The aim is to find the biaxial strain in the (111) plane at which ZnO (zinc blende) has a minimum direct gap of 0.41 eV, within 0.01 eV. Each run is a PBEsol calculation in FLEUR MaX-R8.1. Runs are possible at 0, +1.5, +3 and +4.5 % only.

Run 1, at +1.5 %: 0.55 eV.
This is above the target. One run does not show which way to go, so a second run is made at 0 %. It gives 0.61 eV.
From the last two runs, a linear estimate gives roughly +5.0 %. The closest setting that can be used is +4.5 %. It yields 0.41 eV.
This matches the target within tolerance. Three runs in total.